Tuning the mean nearest-neighbour distance of CaCO3 (R-3c) by pressure

For CaCO3 (R-3c), I need the pressure that brings the mean nearest-neighbour distance to 1.499 Å, within 0.001 Å. The runs use PBEsol in VASP. The available settings are 0, 2.5, 5 and 7.5 GPa, and nothing in between.

I start at 0 GPa. It gives 1.506 Å. Current result: too high. Because pressure usually brings the atoms closer together, the next setting is 2.5 GPa. It gives 1.499 Å. That is within the tolerance, so I stop here.